For MnCdSe2 (R-3m), the in-plane stress should reach 1.24 GPa, within 0.20 GPa. The biaxial strain in the (0001) plane needed is found with PBEsol in VASP 6.6.1. Calculations are available only at -2.4, -1.2, +1.2 and +2.4 %.

At +2.4 %, the first run gives 2.37 GPa. The value so far is too high. Since more stretching needs more tensile stress, the next setting is +1.2 %, which gives 1.18 GPa. That is close enough to 1.24 GPa. The search needed two runs in all. Interpolation between the runs puts exactly 1.24 GPa at about +1.26 %.